### Finding the strain along [010] under uniaxial stress that gives WSiGe (Cm) a wanted mean nearest-neighbour distance

At which strain along [010] under uniaxial stress does the mean nearest-neighbour distance of WSiGe (Cm) reach 2.6239 Å, within 0.0005 Å? We answer this with PBEsol calculations in GPAW 26.7.0. Keep in mind that runs can be done at 0, +1, +2 and +3 % and nowhere in between.

The first run, at 0 %, gives 2.6265 Å. The first result, taken at an end of the range, was too high. That leaves settings on one side only, so we go on with +1 %, which yields 2.6236 Å. The result is within the tolerance, so no more runs are needed. The search took two runs.